Which strain along [001] under uniaxial stress brings the uniaxial stress of AlGaInSb3 (Imm2) to -0.430 GPa? We accept anything within 0.040 GPa. To find out, we run PET-MAD-S 1.6 in UPET. The catch is that runs exist for -1, -0.5, +0.5 and +1 % and for nothing in between.

The first run is at +1 %. It gives 0.436 GPa.

Right now we are too high. From physics, more stretching needs more tensile stress. So the next run should use +0.5 %. That run gives 0.214 GPa.

The last two runs define a straight line. That line reaches the target around -0.95 %. So we go to -1 %, which gives -0.434 GPa.

This meets the target -0.430 GPa within the tolerance. No more runs are needed.

All the runs are collected in the table that follows. The order is the order in which they were made.

| strain (%) | uniaxial stress (GPa) |
|---|---|
| 1 | 0.436 |
| 0.5 | 0.214 |
| -1 | -0.434 |